At which biaxial strain in the plane normal to [111] does the shortest interatomic distance of SrO (rock salt) reach 2.539 Å, within 0.002 Å? Calculations with PBEsol in the unnamed plane-wave code answer this. Runs can be performed at -2.5, -2.08, -1.67, -1.25, -0.83, -0.42, 0, +0.42, +0.83, +1.25, +1.67, +2.08 and +2.5 % and at no other setting.

The first run, at 0 %, gives 2.561 Å. With the value too high and given that stretching a crystal usually moves its atoms apart, the next run uses -1.67 %. It gives 2.543 Å.

A linear estimate from the last two runs puts the target near -2.04 %. The closest setting available is -2.08 %, which gives 2.538 Å. At -2.08 %, 2.538 Å meets the target of 2.539 Å, after three runs.